**Determination of the share of Ag replaced by Na that gave AgBr (rock salt) the wanted density**

Calculations with PBEsol in VASP 6.6.1 were run to find the share of Ag replaced by Na that brought the density of AgBr (rock salt) to 5.8 g/cm³ within 0.4 g/cm³. The available runs covered 0, 50, 75 and 100 %, and nothing in between or beyond.

Run one was done at 100 % and gave 3.3 g/cm³.

Since the first run was already at the limit of the range and gave too low a value, the remaining settings all lay in one direction. 50 % was selected next. Result: 5.0 g/cm³.

The step had not gone far enough. Going on to 0 % gave 6.8 g/cm³.

Although 5.8 g/cm³ fell between the results for 0 % and 50 %, neither was within the tolerance, and these two settings were adjacent. The closest run was 50 %, which gave 5.0 g/cm³. By linear interpolation, the target corresponded to about 28 %.